# The lattice parameter c of Sc2InN3 (P4/mmm) and the share of Sc replaced by Y needed to hit the target

To see where the lattice parameter c of Sc2InN3 (P4/mmm) comes to 13.72 Å within 0.04 Å, I varied the share of Sc replaced by Y and calculated each case with MACE-MPA-0+D3(BJ) in MACE. I can't choose the setting freely. The runs can be done at 0, 12.5, 62.5, 87.5 and 100 % and at no other values.

I began with 62.5 %, which gave 14.12 Å. The value was above the target. Since a single run doesn't show the direction, I made a second one at 87.5 %, which gave 14.34 Å.

From a linear estimate based on the last two results, the target should lie near 17 %. I ran the closest available setting, 12.5 %, and got 13.70 Å. This meets the target of 13.72 Å within the tolerance, and I ended the search after three runs.

For reference, this table lists every run from above in the order it was made.

\begin{tabular}{lr}
\hline
share replaced (\%) & c (Å) \\
\hline
62.5 & 14.12 \\
87.5 & 14.34 \\
12.5 & 13.70 \\
\hline
\end{tabular}